**A crystal with a chosen formation energy from among crystals that contain magnesium**

This search covers 9 crystals that contain magnesium and targets a formation energy of −0.248 eV/atom within 0.060 eV/atom. The formation energy is calculated for each candidate in turn, with PBE+D3(BJ) in CP2K 2026.2. Earlier calculations give the mean nearest-neighbour distance of each candidate, listed below.

```
candidate            mean nearest-neighbour distance (Å)
Mg5TeSe2S2 (I-4m2)                                  2.55
MgZn4Se4S (Imm2)                                    2.44
Mg2Sn3O5 (I-4m2)                                    2.06
MgInSe2I (P2/m)                                     2.70
MgZnO2 (P3m1)                                       1.99
Na4MgTe2BrCl (I4mm)                                 2.78
MgB2F8 (P-3m1)                                      1.46
MgZnTe2 (P-4m2)                                     2.70
MgAg (CsCl type)                                    2.85
```

In earlier results for crystals that contain magnesium, candidates with a larger mean nearest-neighbour distance were mostly those with a higher formation energy. This informs which one we try next.

1. The first result, for Mg2Sn3O5, is −1.487 eV/atom.
2. The result is below the target. Next is Na4MgTe2BrCl, with a larger mean nearest-neighbour distance of 2.78 Å, giving −1.234 eV/atom.
3. The value is too low, and MgAg, having a larger mean nearest-neighbour distance of 2.85 Å, is therefore examined. It gives −0.232 eV/atom.

This crystal is the one we were looking for, and the search ends here after three runs.